Which of the point defects in crystals that contain nitrogen has the wanted change in volume per atom

The aim is to find, among 11 point defects in crystals that contain nitrogen, one with a change in volume per atom of 3.30 %, within a tolerance of 0.10 %. The calculations use PBEsol in VASP 6.6.1 and are done one candidate at a time.

For each candidate, the distance to the site's neighbours from earlier calculations is as follows.

| candidate | crystal structure | defect | mean distance to neighbours (Å) |
|---|---|---|---|
| AlIn2N3 | P3m1 | Hg-doped, cell of 24 atoms | 2.288 |
| Hf3Ti2MoN6 | Pm | 8.33% Cl | 2.475 |
| Na3Ca2LiI2N2 | Fmmm | K-doped, cell of 30 atoms | 2.602 |
| Ta2Nb3VN6 | P3m1 | 5.56% O | 2.187 |
| AlN | P6_3/mmc | O-doped, cell of 48 atoms | 2.037 |
| Ti3CrN4 | Pm-3m | Mo-doped, cell of 32 atoms | 2.160 |
| YScGaN3 | P3m1 | Pb-doped, cell of 24 atoms | 2.296 |
| Al2B3N5 | Cm | Sn-doped, cell of 30 atoms | 2.032 |
| NbVN2 | P-6m2 | 11.1% Ta | 2.185 |
| VN | NiAs type | 5.56% S | 2.205 |
| Ti2Mo2CN | I-4m2 | O-doped, cell of 30 atoms | 2.111 |

Among point defects in crystals that contain nitrogen, a larger distance to the site's neighbours has mostly gone with a larger change in volume per atom in earlier results. We use this to pick the next candidate.

The first candidate is Hf3Ti2MoN6 with 8.33% Cl, whose change in volume per atom comes out at 4.60 %. The result lies above the target, so the search moves to a smaller distance to the site's neighbours. Pb-doped YScGaN3, at 2.296 Å, gives 3.33 %. This is the crystal we were looking for, and the search ends here.